The goal is a minimum direct gap of 1.42 eV for CaMg2Sb2 (P-3m1), within 0.03 eV. We vary the biaxial strain in the (0001) plane and calculate with LDA in GPAW. Calculations are available only at 0, +1, +2 and +3 %.

Run one uses +1 % and gives 1.20 eV. The value lies below the target. A second run, at 0 %, gives 1.42 eV and shows the direction. This value is close enough to 1.42 eV. The search is complete after two runs.